The question is at which biaxial strain in the (001) plane the Fermi velocity of FeNi2Pt (Pmmm) reaches 2.774 ×10⁵ m/s, within 0.010 ×10⁵ m/s. Calculations with PBEsol in FLEUR MaX-R8.1 are used to answer it. No settings other than -0.8, 0, +0.8 and +1.6 % can be run.

Starting at 0 %, the calculation returns 2.689 ×10⁵ m/s. The result lies below the target. A single run gives no direction, so the next run is at -0.8 %. This yields 2.779 ×10⁵ m/s. This lies within the tolerance of the target, and the search ends.